Among 13 crystals of two elements, we want one whose density is 5.63 g/cm³, within 0.20 g/cm³. The density comes from revTPSS calculations in VASP, one crystal at a time. Each candidate has a known mean atomic mass. You find it in the following table.

```
candidate	mean atomic mass (u)
HfO2 (I4_1/amd)	70.2
Si5C (P3m1)	25.4
FeNi (R-3m)	57.3
TiC (zinc blende)	29.9
NaBr (rock salt)	51.4
SiC (P6_3mc)	20.0
AgSn (CsCl type)	113.3
BaAl2 (cubic Laves)	63.8
CaSe (rock salt)	59.5
NbW3 (P2/m)	161.1
ZrTe (Pnma)	109.4
GaAs (NiAs type)	72.3
Ti3Ga (Cu3Au type)	53.3
```

Earlier results for crystals of two elements show a pattern. Those with a higher mean atomic mass mostly have a higher density. This guides our choice.

The search begins with TiC, which gives 3.78 g/cm³. The value is below the target. So the next crystal should have a higher mean atomic mass. NaBr has 51.4 u, and it gives 3.18 g/cm³. With NaBr, we are further from the target than before. The rule of thumb is not exact, and the mean atomic mass is not the whole story. We continue. As the result falls short of the target, we turned to a crystal with a higher mean atomic mass, namely GaAs (72.3 u), which yields 6.38 g/cm³. A linear estimate from the last two results gives a mean atomic mass of about 67.4 u. Among the crystals left, HfO2 is nearest, at 70.2 u. It gives 8.32 g/cm³. The result for HfO2 moved away from the target. This goes against the rule of thumb. So the mean atomic mass is not all that counts. We continue the search. To bring the value down, Ti3Ga is chosen for its lower mean atomic mass of 53.3 u. It yields 5.67 g/cm³. The search ends here, after five runs. This is the crystal we looked for.